On the share of Te replaced by Se required for a prescribed lattice parameter a of MgTe (wurtzite)

For MgTe (wurtzite), the share of Te replaced by Se is sought that yields a lattice parameter a of 4.367 Å, with a tolerance of 0.020 Å. Answers are obtained from LDA calculations carried out with Quantum ESPRESSO. Runs could be performed exclusively at 0, 25, 50, 75 and 100 %, and no intermediate settings were considered.

At 75 %, the first result is 4.266 Å. The first value is below the target, and a single point cannot show the trend. A run at 25 % therefore follows, giving 4.434 Å. A linear estimate based on the last two runs places the target near 45 %. The closest available setting is 50 %, which yields 4.356 Å. This falls within the tolerance, and the search is accordingly concluded.

For reference, the complete sequence of runs is given in the following table.

| share replaced (%) | a (Å) |
|---|---|
| 75 | 4.266 |
| 25 | 4.434 |
| 50 | 4.356 |